Search of crystals that contain lithium for a wanted minimum direct gap

Calculations with r2SCAN in VASP were used to find, among 15 crystals that contain lithium, one whose minimum direct gap is 6.7 eV, within 0.3 eV. One candidate was calculated at a time. The crystal structures had been relaxed with PBE before these calculations were made.

The mean atomic mass is already known for every candidate and is listed below:

```
candidate   structure  mean atomic mass (u)
LiZrHfBiO6        I-4                 58.16
Li2TiWO6           R3                 34.16
Li3PO4         Pmn2_1                 14.47
LiTaO3            R3c                 47.18
LiCl         wurtzite                 21.20
LiIO4          I4_1/a                 32.97
Li2NbAsO6          R3                 27.77
Li2ZrMoO6          R3                 29.70
LiSbSe2            Cm                 71.66
LiAgGeO3         Pmm2                 39.24
NaLiTe2      P6_3/mmc                 71.28
LiAuO2           C2/c                 58.98
LiAuS2           C2/c                 67.01
Li2CeAs2        P-3m1                 60.77
Na3Li3As2        P3m1                 29.95
```

For crystals that contain lithium, a higher mean atomic mass has been found in earlier results to go mostly with a smaller minimum direct gap. The choice was guided by this. First, Na3Li3As2 was calculated, with a result of 1.2 eV. Too low a result was obtained, and the next candidate, Li3PO4, was picked for its lower mean atomic mass of 14.47 u. Its result is 6.7 eV. This agrees with the target of 6.7 eV within the tolerance, and the search was concluded with this crystal. In total, two runs were made.